The question addressed here is at which biaxial strain in the (100) plane the volume per atom of Al8NiCuMo2 (P4/mmm) reaches 17.181 Å³, within 0.040 Å³. It is answered by r2SCAN calculations in the unnamed plane-wave code. Within the present scheme, calculations are possible exclusively at -3.6, -2.4, -1.2 and 0 %.

The first run, at 0 %, gives 17.298 Å³. The current value is too high. It is known that stretching a crystal usually gives it more volume. The search therefore moves to -2.4 %, which yields 16.877 Å³. A linear estimate from the last two runs gives about -0.7 %. Since -1.2 % is the nearest available setting, it is used next, yielding 17.082 Å³. No available setting meets the tolerance. The neighbouring settings -1.2 % and 0 % bracket the target of 17.181 Å³, and of these -1.2 % comes closest, with 17.082 Å³. Interpolating linearly between them gives an estimate of about -0.6 %.

The following table collects all runs described above, in chronological order.

| strain (%) | volume per atom (Å³) |
|---|---|
| 0 | 17.298 |
| -2.4 | 16.877 |
| -1.2 | 17.082 |